Aim: the biaxial strain in the (100) plane that brings the in-plane stress of CrN (I4/mmm) to 11.7 GPa, within 1.0 GPa. Method: PBEsol in VASP. I can run the calculations only at the following settings: -2.4, -1.2, +1.2 and +2.4 %.

Run 1 is at −2.4 %. It gives −13.3 GPa. The result so far is too low. Since more stretching needs more tensile stress, I move to +1.2 %, which gives 6.2 GPa. From a straight line through the last two results, I expect the target near +2.2 %. At +2.4 %, the nearest setting I can use, the result is 11.7 GPa. This is within the tolerance, so I stop here.